Runs with rev-vdW-DF2 in Quantum ESPRESSO determine at which strain along [0001] under uniaxial stress the band gap of BN (P6_3/mmc) comes to 3.527 eV, within 0.008 eV. The available settings are limited to 0, +1, +2 and +3 %.

At 0 %, the first run yields 3.473 eV. With the value of the first run too low at the extreme setting, the search can proceed in one direction only. It continues with +1 %, giving 3.526 eV. This is within tolerance of the target, 3.527 eV, and the search ends after two runs.